Task: find the share of In replaced by Al at which the band gap of GaIn3N4 (Pm) reaches 0.95 eV, within 0.10 eV. Calculations with PBEsol in VASP answer this. Permitted settings for the runs are 0, 33.3, 50, 83.3 and 100 %. Intermediate values are not available.

Starting at 83.3 % gives 2.68 eV. The value is above target. To find the direction, the next run is at 50 %: 1.30 eV.

Not far enough yet. A run further on, at 33.3 %, gives 0.94 eV. That meets the target within the tolerance. The search stops here after three runs.